# Search over biaxial strain in the (001) plane for a target in-plane stress of NaBiS2 (I4_1/amd)

Calculations with VASP at the PBEsol level are used to find the biaxial strain in the (001) plane at which NaBiS2 (I4_1/amd) has an in-plane stress of -3.668 GPa ± 0.300 GPa. The permitted settings are -2, -1, +1 and +2 %. No other values can be requested.

The first run, at +1 %, gives 1.541 GPa. The current value is too high. Since more stretching needs more tensile stress, the next setting is -2 %, which gives -3.701 GPa. This is within the tolerance, and the search ends. An exact value of -3.668 GPa corresponds, by interpolation, to about -1.98 %.